Screening crystals that contain iodine by their minimum direct gap

Calculations with WC in Quantum ESPRESSO are used to identify which of 13 crystals that contain iodine reaches a minimum direct gap of 0.509 eV, within 0.100 eV, by taking the candidates one at a time. It should be kept in mind that the geometries come from a prior relaxation with PBE. Below, the candidates are listed together with their mean atomic mass, which is already known.

| candidate | structure | mean atomic mass (u) |
|---|---|---|
| K2Au2I3Br3 | Fmm2 | 109 |
| K2Au2I3Cl3 | Fmm2 | 96 |
| CuAg2TeS3I | Cm | 79 |
| Cs2Sn2I3Br3 | Pmmm | 112 |
| Li6IClO2 | P4/mmm | 24 |
| Li2CuTeS3I | Cm | 54 |
| Cs2GePbI6 | P4/mmm | 131 |
| Cs2GaTlI3F3 | R3m | 98 |
| Li6Se2ICl | P4/mmm | 36 |
| Cs3BiSbI9 | P3m1 | 134 |
| CuAu2TeS3I | Cm | 101 |
| Li6S2ICl | P4/mmm | 27 |
| K2Au2I3F3 | Fmm2 | 91 |

Earlier results for crystals that contain iodine show that those with a higher mean atomic mass mostly have a smaller minimum direct gap. This trend guides the choice of which candidate to try next.

We start with Cs2GaTlI3F3, for which the calculation gives 1.217 eV.

Since the value lies above the target, we turn to a crystal with a higher mean atomic mass, namely Cs2Sn2I3Br3 with 112 u, and obtain 0.318 eV.

The linear estimate based on the two most recent results is a mean atomic mass of about 109 u. K2Au2I3Br3 comes closest among the remaining crystals, at 109 u, and gives 0.546 eV.

This is within the tolerance around the target of 0.509 eV, so the crystal sought has been found.